Problem: find a crystal among 11 films that contain silicon with an ionisation energy of 8.447 eV, within 0.100 eV. Method: calculate the ionisation energy with PW91 in GPAW, candidate by candidate. The structures used here come from an earlier relaxation with PBEsol.

We begin from earlier calculations, which give the following band gap for the candidates.

| candidate | crystal structure | film | band gap (eV) |
|---|---|---|---|
| Si3Ge2Sn(010) | Imm2 | 6.0 Å, H-capped | 1.09 |
| Si2Te3O10(001) | – | 9 Å, Si at the surface | 3.34 |
| TiSiC2(11-20) | P3m1 | 9.7 Å | 0.96 |
| Si5Sn(010) | Imm2 | 11.9 Å, H-capped | 0.61 |
| SiO2(0001) | P3_221 | 16.4 Å | 3.90 |
| Si3N4(0001) | P6_3/m | 7.3 Å | 1.96 |
| Si7C(010) | Cm | 3.6 Å | 0.72 |
| SnSiO4(010) | Cmmm | 9.7 Å | 1.23 |
| Zn2Si2Sb2AsP(11-20) | – | 8 Å, P at the surface | 0.39 |
| Si3GeSn2(010) | Imm2 | 8.3 Å, H-capped | 0.77 |
| Si2GeC(11-20) | R3m | 3.5 Å | 0.85 |

Earlier results for films that contain silicon show that those with a larger band gap mostly have a higher ionisation energy. This guides the choice.

1. The first candidate is Si3GeSn2(010), with an ionisation energy of 4.363 eV.
2. The value falls short of the target, which points to a crystal with a larger band gap. SiO2(0001) has 3.90 eV, and its calculation gives 8.406 eV.

This crystal meets the target of 8.447 eV within the tolerance, so it is the one we wanted.